I want to find the biaxial strain in the (11-20) plane at which the volume per atom of YSc3In4N8 (P3m1) reaches 14.897 Å³, within 0.020 Å³, using PBEsol calculations in VASP. My runs have to be done at one of -3, -2, -1 and 0 %.

The first run, at 0 %, gives 15.150 Å³. Result is too high. From physics, stretching a crystal usually gives it more volume. Next I ran −1 %, and it gave 15.013 Å³. The linear estimate from the last two runs is about −1.8 %. I used −2 %, the closest setting, and got 14.885 Å³. Good enough: the result is within tolerance, and I made three runs in total.